The aim here is to find the biaxial strain in the (010) plane at which the effective hole mass of Ti4Pb2O9F2 (C2/m) comes to 1.835 mₑ, within 0.050 mₑ. Each step is an r2SCAN calculation run in VASP 6.6.1. Calculations are available only at -2, -1, 0 and +1 %, so the answer has to be one of these settings.

The first run, at 0 %, gives 2.116 mₑ.

This is too high, and a single run does not tell us which way to move, so a second run is made at -1 %. It gives 1.826 mₑ. That settles it: -1 % gives 1.826 mₑ, close enough to 1.835 mₑ.